The goal is a minimum direct gap of 2.111 eV for AlGaCu2O4 (P-3m1), within 0.008 eV. The setting varied is the biaxial strain in the (0001) plane. Calculations use PBEsol in Quantum ESPRESSO. The available settings are limited to -0.8, 0, +0.8 and +1.6 %.

The search starts at 0 %. The result is 2.168 eV. The target is lower than this result. A second point is needed to find the direction. At -0.8 %, the value is 2.198 eV. A straight line through the last two runs reaches the target at about +1.52 %. The nearest available setting is +1.6 %. The run at +1.6 % gives 2.092 eV. The last two results define a straight line. This line meets the target at about +1.17 %. The next run uses the nearest setting, +0.8 %, and gives 2.134 eV. The search ends without a match. The settings +0.8 % and +1.6 % are adjacent, and their results bracket the target of 2.111 eV. Neither is close enough. The nearest result is 2.092 eV, from +1.6 %. Interpolating linearly between them gives about +1.24 %.

All runs from this workflow are collected in the following table. They appear in the order of execution.

| strain (%) | minimum direct gap (eV) |
|---|---|
| 0 | 2.168 |
| -0.8 | 2.198 |
| 1.6 | 2.092 |
| 0.8 | 2.134 |